## Finding the biaxial strain in the (001) plane at which GeO2 (rutile) has the desired band gap

To find the biaxial strain in the (001) plane at which GeO2 (rutile) has a band gap of 1.500 eV (within 0.020 eV), I ran PBE+D3(BJ) calculations in VASP. Calculations can only be done at -3.6, -2.4, -1.2 and 0 %.

The first run, at 0 %, gives 1.384 eV. The first result, taken at the outermost setting, was under the target. The search can only move one way from there, so -1.2 % followed, giving 1.500 eV. That is within the tolerance, so the search stops here.